## Screening crystals that contain gallium by minimum optical phonon frequency

We searched 11 crystals that contain gallium for one with a minimum optical phonon frequency of 26.37 cm⁻¹, within 2.00 cm⁻¹, computing the minimum optical phonon frequency of each candidate in turn with LDA in CP2K. The bulk modulus of every candidate is available from earlier calculations and is collected here.

\begin{tabular}{lrr}
\hline
candidate & structure & bulk modulus (GPa) \\
\hline
AlGaSbAs & R3m & 64.13 \\
GaInBiP & Pmm2 & 56.07 \\
Al2Ga2SbAs3 & Pm & 68.84 \\
GaIn3SbAs3 & Amm2 & 56.41 \\
GaInBiAs & Pmm2 & 51.76 \\
AlGaInN3 & P3m1 & 175.99 \\
AlGa4Sb5 & Imm2 & 56.13 \\
GaIn2Bi2P & I-4m2 & 49.89 \\
Al3Ga3SbAs5 & P3m1 & 69.42 \\
GaN & wurtzite & 198.76 \\
GaInSbN & Pmm2 & 79.58 \\
\hline
\end{tabular}

Earlier results for crystals that contain gallium show that those with a higher bulk modulus mostly have a higher minimum optical phonon frequency, which guides the choice among these candidates. For AlGaInN3, the first candidate, the minimum optical phonon frequency is 89.95 cm⁻¹. Too high, so a lower bulk modulus was needed next. GaInSbN, with a bulk modulus of 79.58 GPa, yields 83.64 cm⁻¹. This is too high, so we turned to a crystal with a lower bulk modulus: GaIn2Bi2P, whose bulk modulus is 49.89 GPa, gives 27.09 cm⁻¹. The target, 26.37 cm⁻¹, is thus matched within the tolerance, and the search ends with this crystal after three runs.